## Searching crystals that contain gallium for a target minimum direct gap

Here the question is which of 11 crystals that contain gallium gives a minimum direct gap of 8.2 eV. A deviation of 0.2 eV is allowed. The minimum direct gap is calculated candidate by candidate, using HSE06@PBE in GPAW 26.7.0. The crystal structures were relaxed beforehand with PBE.

The mean atomic mass is already available for all candidates. The table gives it.

| candidate | structure | mean atomic mass (u) |
|---|---|---|
| GaF3 | R-3c | 31.68 |
| Al3GaAs2P2 | Fmm2 | 45.31 |
| AlGaO3 | R3 | 28.94 |
| AlGaF6 | R-3 | 26.34 |
| YGa6InN8 | P-42m | 45.88 |
| AlGa2As2P | I-4m2 | 57.87 |
| Al3Ga2As3P2 | Imm2 | 50.71 |
| Ga2CdTe4 | I-4 | 108.89 |
| LuYGa2O6 | P4/mmm | 49.93 |
| Al5GaSb4AsP | Pm | 66.46 |
| Al5GaAs6 | Cm | 54.51 |

Earlier results for crystals that contain gallium show a trend. Those with a higher mean atomic mass mostly have a smaller minimum direct gap. This guides the choice. The first calculation is for YGa6InN8. It gives a minimum direct gap of 2.3 eV. The result is below the target. A crystal with a lower mean atomic mass is needed. AlGaF6 has a mean atomic mass of 26.34 u, and it gives 8.1 eV. This is the crystal we were looking for.